Here the question was which of 13 crystals of space group R-3 reaches an effective electron mass of 1.19 mₑ, to within 0.04 mₑ. The candidates were done one after another with PBE in the unnamed code. Here is the band gap of each candidate, taken from earlier calculations:

| candidate | band gap (eV) |
|---|---|
| Li2TaAsO6 | 2.7 |
| MgSnB2O6 | 3.6 |
| Na2TaAsO6 | 2.4 |
| Li2TaSbO6 | 2.9 |
| Al3InO6 | 3.5 |
| Sc3InO6 | 3.8 |
| Li2TaPO6 | 3.6 |
| Na2MgC2O6 | 4.5 |
| GaInO3 | 1.5 |
| MgSnO3 | 2.6 |
| CaSnO3 | 2.9 |
| Li2TaVO6 | 1.4 |
| SrSnB2O6 | 3.6 |

For crystals of space group R-3, earlier results suggest a trend: the band gap and the effective electron mass tend to rise together, so those with a larger band gap mostly have a larger effective electron mass. This guides which one to pick. The first candidate is GaInO3, and its effective electron mass comes out at 0.17 mₑ. That is too low, so the next candidate should have a larger band gap: Sc3InO6, with a band gap of 3.8 eV. It gives 0.55 mₑ. Too low, so the next choice is a crystal whose band gap is larger. That is Na2MgC2O6, at 4.5 eV, and it comes out at 1.17 mₑ. This crystal is the answer, since its result is within the tolerance of the target.